## Strain along [001] under uniaxial stress as a means of fixing the volume per atom of Re2N3F3 (C2)

The question is at which strain along [001] under uniaxial stress the volume per atom of Re2N3F3 (C2) comes to 12.607 Å³ to within 0.010 Å³. It is answered by calculations with PET-MAD-S 1.6 in UPET 0.3.1. Only the settings -0.75, 0, +0.75 and +1.5 % are available for the calculations.

At +1.5 % the first result is 12.805 Å³. At this stage the result is too high, and stretching a crystal usually gives it more volume. Setting 0 % is therefore run next. It gives 12.670 Å³. On a linear estimate the target lies at about −0.70 %. Of the settings available, −0.75 % is nearest. It gives 12.611 Å³. This is within the tolerance, and the search ends.